This search asks which biaxial strain in the (001) plane gives TiO2 (P4_2/mnm) a volume per atom of 10.89 Å³, with a tolerance of 0.02 Å³. The answer comes from a series of calculations with PET-OMat-S in UPET 0.3.1. Only -1.5, -0.75, 0, +0.75 and +1.5 % are available as settings for the runs, and any answer must be chosen from among them.

We begin with a first run at −1.5 %, which gives 10.49 Å³. Since the result so far is too low and since stretching a crystal usually gives it more volume, the sensible next step is −0.75 %. Running it gives 10.60 Å³. A straight line through the last two runs reaches the target at about +1.23 %. The nearest setting available is +1.5 %, and it gives 10.93 Å³. The target is bracketed by the runs at −0.75 % and +1.5 %. A run at +0.75 %, between them, gives 10.81 Å³. The target 10.89 Å³ lies between the results for +0.75 % and +1.5 %, which are neighbouring settings, yet neither result falls within the tolerance. The closer of the two is +1.5 %, with 10.93 Å³. A straight line between the two results would reach the target at about +1.25 %.